Using LDA in CP2K 2026.2, the shear strain between [001] and [100] was adjusted from run to run to bring the mean nearest-neighbour distance of AlGaAsN (Pmm2) to 2.0695 Å, within 0.0005 Å. The available settings are limited to 0, +1.8, +3.6 and +5.4 %.

The first run, at 0 %, gives 2.0791 Å. The first run used a setting at one end of the available range, and its value was too high. Only settings on one side therefore remain, and the next is +3.6 %, which gives 2.0724 Å. From a linear estimate the target should lie at roughly +5.2 %. The run is made at +5.4 %, the closest available setting, and returns 2.0694 Å. As this is close enough to the target of 2.0695 Å, no further runs were needed.